For Mg3Zn5O8 (Pm), we look for the strain along [001] under uniaxial stress that brings the volume per atom to 11.81 Å³, allowing a tolerance of 0.01 Å³. Each run is a calculation with r2SCAN in VASP 6.6.1. It is worth stating the constraint explicitly: the only settings available for runs are -1, 0, +1 and +2 %.

We begin at 0 % and obtain 11.84 Å³.

The value so far is too high. Since stretching a crystal usually gives it more volume, the next setting should lie on the side this indicates, and so we take −1 %, which gives 11.80 Å³.

This is within the tolerance, and the search is complete after two runs.

Between the runs, by interpolation, precisely 11.81 Å³ corresponds to about −0.75 %.